Determination of the strain along [001] under uniaxial stress yielding a specified volume per atom for K2TaNbO6 (P4/mmm)

The question is at which strain along [001] under uniaxial stress the volume per atom of K2TaNbO6 (P4/mmm) comes to 12.98 Å³, within 0.02 Å³. It was answered by calculations with PET-OMat-S using UPET. Results can be obtained at -2.4, -1.2, 0, +1.2 and +2.4 %, and at no other settings.

Initially, a value of 13.20 Å³ was obtained at 0 %. The result up to this point was too high. This, together with the fact that stretching a crystal usually gives it more volume, led to −1.2 % being calculated next, and 13.09 Å³ was obtained. By a linear estimate, the target is reached at about −2.4 %. The run at the nearest setting, −2.4 %, yielded 12.98 Å³. This result is within the tolerance, so the search was concluded.